Among 14 crystals that contain aluminium, one with a band gap of 1.99 eV, to within 0.10 eV, is sought. Each candidate is calculated in turn with HSE06@PBE in GPAW 26.7.0. Before these calculations, all structures had been relaxed with PBE. The candidates and their known mean atomic masses are:

```
candidate     structure  mean atomic mass (u)
Al3GaIn2Sb6          Cm                  92.6
Al4AsP3           P-4m2                  34.5
Al5GaAs6           P31m                  54.5
Al3Ga2In3N8        P3m1                  42.3
BaZrAl2S6         I-42m                  47.5
Al3Ga3As5N         Pmm2                  56.6
AlGa3In2As5P         P1                  72.6
YAl5N6             C2/m                  25.7
AlIn3P4           P-43m                  61.9
LaAl2BiO6         P-3m1                  49.8
LuAlGa2S6            R3                  53.4
AlGaO3         P6_3/mmc                  28.9
HfAl2CdO6         P-3m1                  44.1
Al3NO3             R-3m                  20.4
```

The choice among crystals that contain aluminium is guided by earlier results. Within crystals that contain aluminium, a higher mean atomic mass mostly comes with a smaller band gap.

1. HfAl2CdO6 comes first and gives a band gap of 3.41 eV.
2. With the value too high, the next candidate is Al3Ga3As5N, with a higher mean atomic mass (56.6 u). It yields 1.11 eV.
3. A straight line through the last two points suggests a mean atomic mass of about 51.8 u, so LuAlGa2S6, with 53.4 u, is next. It gives 1.91 eV.

This is the crystal sought. The search took three runs.